The in-plane stress of CdCu2SnS4 (I-42m) is calculated at several values of biaxial strain in the (001) plane with r2SCAN in VASP 6.6.1, until it reaches 1.8 GPa to within 0.2 GPa. The settings open to calculation are limited to -2.4, -1.2, +1.2 and +2.4 %.

Starting at +1.2 %, the result is 0.9 GPa.

At this stage the result is too low. It is known that more stretching needs more tensile stress, so the search moved to +2.4 %, which gave 1.7 GPa.

The target is met at +2.4 %, where the value is 1.7 GPa. The search took two runs.